The target is a longitudinal speed of sound of 8.4 km/s, within 0.2 km/s. There are 12 crystals that contain carbon to choose from. Each is calculated in turn with r2SCAN+rVV10 in VASP 6.6.1.

The volume per atom of every candidate is known from earlier calculations. We list them below.

```
candidate    structure  volume per atom (Å³)
SnC        zinc blende                16.003
Si5C3            P-43m                12.480
GeC        zinc blende                12.040
CO           rock salt                 7.691
ZrC          rock salt                13.024
SiC        zinc blende                10.299
Y6AlGaC2         Fm-3m                22.960
TiC          rock salt                10.113
TiSiC2           P-4m2                11.697
Si5Ge2C          P-42m                17.722
NbC          rock salt                11.404
HfSiC2           P-4m2                12.986
```

For crystals that contain carbon, earlier results link the volume per atom and the longitudinal speed of sound. A larger volume per atom mostly means a lower longitudinal speed of sound. The choice of candidates follows this rule.

We start with Y6AlGaC2, which gives 6.2 km/s. This is too low, so the next candidate has a smaller volume per atom: Si5Ge2C, with 17.722 Å³. It gives 7.8 km/s. A linear estimate from the last two results gives a volume per atom of about 15.758 Å³. The closest remaining candidate is SnC, at 16.003 Å³. It gives 6.2 km/s. The result for SnC moved away from the target, against the rule of thumb. So the volume per atom is not all that counts. The search goes on. Since the value is too low, we move to a smaller volume per atom. The candidate is TiSiC2 (11.697 Å³), which gives 9.0 km/s. By a linear estimate, the target needs a volume per atom of about 12.620 Å³. Among the remaining crystals, Si5C3 is closest at 12.480 Å³. Its result is 10.9 km/s. For Si5C3, the value moved away from the target. The rule of thumb fails here, and the volume per atom alone does not decide the result. The search continues. Since the value is too high, we move to a larger volume per atom. The candidate is ZrC (13.024 Å³), which gives 8.4 km/s. The result for ZrC is 8.4 km/s, which meets the target of 8.4 km/s. The search needed six runs.